# Reaching a target minimum optical phonon frequency in Ga2Ru (Fddd) by adjusting the biaxial strain in the (100) plane

At what biaxial strain in the (100) plane does the minimum optical phonon frequency of Ga2Ru (Fddd) come to 74.0 cm⁻¹, within 0.9 cm⁻¹? Calculations with PBEsol in the unnamed code answer this. The available settings are limited to -2, -1, 0, +1 and +2 %.

At 0 %, the first calculation yields 79.0 cm⁻¹. Too high so far. To see which way the value moves, we make a second run at -2 %, which gives 67.6 cm⁻¹. The last two runs, joined by a straight line, put the target at roughly -0.9 %. At -1 %, the closest setting to that, the result is 74.1 cm⁻¹. That is within the tolerance, so the search ends here.